Dependence of the change in volume per atom of TaWAs2Cl2 (P-6m2) on pressure

For TaWAs2Cl2 (P-6m2), the pressure is sought that gives a change in volume per atom of −3.31 %, with a tolerance of 0.30 %. All runs use PBE+D3(BJ) in VASP 6.6.1. No setting other than 2, 4, 6 and 8 GPa can be used in the runs.

Run 1, at 4 GPa, gives −5.63 %. This is too low. As the direction is not yet known, a second run is made at 6 GPa, giving −7.63 %.

A straight line through the last two runs reaches the target at about 1.7 GPa. The nearest available setting is 2 GPa, which gives −3.18 %. With this result inside the tolerance, the search is concluded.